The goal is a lattice parameter a of 4.387 Å for ZnCd3Te4 (Amm2), within 0.020 Å. We look for the share of Te replaced by Se that gives it. The runs use PBEsol in VASP. Nothing between the listed points is computed. The available settings are 0, 25, 50, 75 and 100 %.

At 100 %, the first run gives 4.217 Å.

At the extreme setting used first, the computed value is too low. The remaining settings lie on a single side, and 50 % is taken next. It gives 4.358 Å.

Right direction, too small a step. We push on to 0 %. The result is 4.510 Å.

We have bracketed it. The target falls between 0 % and 50 %. The next run is at 25 %, giving 4.440 Å.

The target 4.387 Å lies between the results for 25 % and 50 %. These two are neighbours among the settings. Neither result is within the tolerance. The closest is 50 %, with 4.358 Å. A straight line between the two results reaches the target at about 41 %.

Below is the full list of runs. Each row is one run, in the order it was made.

```
share replaced (%),a (Å)
100,4.217
50,4.358
0,4.510
25,4.440
```